### Finding the pressure at which ReMoS4 (P-6m2) has the desired change in volume per atom

This search concerns ReMoS4 (P-6m2): which pressure brings its change in volume per atom to -3.6 %, within 0.2 %? Each run is a calculation with rev-vdW-DF2 in VASP. Runs can be carried out at the following settings only: 0.5, 1, 1.5 and 2 GPa.

The initial run at 0.5 GPa gives a value of -1.2 %. Since the first run was made at an extreme setting and returned a value that was too high, the search can continue in one direction only. The next run used 1 GPa and gave -2.2 %. The last two runs, joined by a straight line, point to about 1.70 GPa. At 1.5 GPa, the nearest setting available, the result is -3.1 %. By a linear estimate from the last two runs, the target lies near 1.78 GPa. The closest available setting, 2 GPa, gives -4.0 %. Since 1.5 GPa and 2 GPa are neighbours among the available settings and bracket the target of -3.6 % without either meeting the tolerance, no suitable setting exists. The better of the pair is 2 GPa, which gives -4.0 %. A linear fit between the two results puts the crossing at about 1.78 GPa.